### Search for a given band gap among crystals of space group Cm

Among 12 crystals of space group Cm, the one sought has a band gap of 1.64 eV, allowing 0.10 eV. Its band gap is obtained candidate by candidate with r2SCAN in the unnamed code. The table lists the candidates with their known mean atomic masses.

| candidate | mean atomic mass (u) |
|---|---|
| Al2GaN3 | 27.6 |
| B4C | 11.1 |
| PtS2 | 86.4 |
| BeSe | 44.0 |
| TiSi3O8 | 21.7 |
| Ga3AlAs4 | 67.0 |
| Zn7BeO8 | 37.2 |
| SnSe | 98.8 |
| MgO | 20.2 |
| RbMgSbO3 | 46.6 |
| Al3BSb4 | 72.3 |
| GaInN2 | 53.1 |

In earlier results for crystals of space group Cm, crystals whose mean atomic mass is higher mostly had a smaller band gap. The search follows this rule within the family.

A first calculation, for Ga3AlAs4, yields 1.22 eV. The value is below the target. A candidate with a lower mean atomic mass, GaInN2 at 53.1 u, gives 0.81 eV. With GaInN2, the result moves the wrong way, which shows that mean atomic mass alone does not decide the outcome. Since the result falls short of the target, Zn7BeO8 follows, its mean atomic mass being lower at 37.2 u. The result is 1.62 eV. The search ends here, since this crystal meets the target of 1.64 eV.